**Selecting a crystal by electron–phonon coupling constant from a set of crystals with the rock-salt structure**

We want to find, among 9 crystals with the rock-salt structure, a crystal with an electron–phonon coupling constant of 0.210, allowing 0.030 either way. The electron–phonon coupling constant is calculated one candidate after another with PBEsol in ABINIT.

For each candidate, the Drude plasma energy has been calculated before, and we gather these values in the table below.

| candidate | Drude plasma energy (eV) |
|---|---|
| HfC | 3.56 |
| ZrN | 8.92 |
| TiC | 3.61 |
| ScP | 3.24 |
| TiN | 7.92 |
| TaC | 8.30 |
| ScAs | 3.14 |
| ZrC | 3.21 |
| NbC | 7.58 |

For crystals with the rock-salt structure, earlier results indicate that Drude plasma energy and electron–phonon coupling constant mostly rise together: those with a higher Drude plasma energy tend to have a larger electron–phonon coupling constant. We let this steer the search.

The first candidate is ZrN, and its electron–phonon coupling constant comes out as 0.636. This is too high, so we turn to a crystal with a lower Drude plasma energy: HfC, whose Drude plasma energy is 3.56 eV. It gives 0.174. The straight line through the two latest results meets the target at a Drude plasma energy of about 3.98 eV. Among the remaining crystals TiC, with 3.61 eV, is closest, and its result is 0.194. With this result the search ends, since the crystal matches the target of 0.210.